# Target mean nearest-neighbour distance within a set of crystals that contain fluorine

We look for a crystal among 13 crystals that contain fluorine with a mean nearest-neighbour distance of 1.9250 Å, to within 0.0200 Å. Each run covers one candidate, with PBE+D3(BJ) in GPAW.

The mean atomic mass is available for all candidates:

\begin{tabular}{lr}
\hline
candidate & mean atomic mass (u) \\
\hline
Sr2SnPbF8 (P4mm) & 54 \\
TaAsF8 (Cmmm) & 41 \\
TaPF (P3m1) & 77 \\
SbOF (P2\_1/c) & 52 \\
MoGeP2F4 (Amm2) & 38 \\
BaSnF4 (P4/nmm) & 55 \\
TiBr2F2 (Cmmm) & 49 \\
YTaBr7F (P1) & 85 \\
ZrF4 (Ccce) & 33 \\
SbAsF6 (Pm) & 39 \\
BaF2 (fluorite) & 58 \\
AlCuF4 (Cmmm) & 28 \\
NbPF (P-6m2) & 48 \\
\hline
\end{tabular}

In earlier results for crystals that contain fluorine, the mean nearest-neighbour distance is mostly larger where the mean atomic mass is higher. This is used to pick candidates.

Starting with TiBr2F2, we obtain a mean nearest-neighbour distance of 2.1340 Å. This is too high, so next is a crystal with a lower mean atomic mass: MoGeP2F4, with 38 u. It gives 1.9171 Å. This crystal is therefore the one looked for. Search complete after two runs.